Here we search 10 crystals that contain gallium for an effective electron mass of 0.6 mₑ. The tolerance is 0.1 mₑ. We calculate one candidate after the other with PBEsol in SIESTA. We did not relax the structures with the same method. That step was done with PBE.

Here is the band gap of each candidate, as found in earlier calculations.

| candidate | structure | band gap (eV) |
|---|---|---|
| ScGa3O6 | P-3m1 | 2.0 |
| Ga2AsP | P3m1 | 0.7 |
| Ga5As4P | I-4m2 | 0.4 |
| YGaN2 | P3m1 | 0.8 |
| Ga5As4P | R3m | 0.4 |
| AlGaIn2O6 | R3 | 1.8 |
| Ga2B3P2N3 | Cm | 1.0 |
| Na2GaCoO4 | P-3m1 | 0.8 |
| Al3Ga3In2N8 | Pm | 1.0 |
| La2ScGaO6 | P4/mmm | 2.9 |

We can lean on earlier results for crystals that contain gallium. In those, crystals with a larger band gap mostly had a larger effective electron mass. The choice follows this trend. First candidate: Ga2B3P2N3. Its effective electron mass is 0.4 mₑ. Too low. The next candidate should have a larger band gap. We choose AlGaIn2O6, whose band gap is 1.8 eV, and get 0.2 mₑ. For AlGaIn2O6, the value went the wrong way. The rule of thumb did not hold here. The band gap is only part of the story, so we continue. We are below the target. So we look for a larger band gap. ScGa3O6, at 2.0 eV, gives 0.3 mₑ. The linear estimate from the last two results is a band gap of about 2.6 eV. La2ScGaO6, at 2.9 eV, is the nearest one left. Its result is 0.6 mₑ. This is the crystal we were looking for.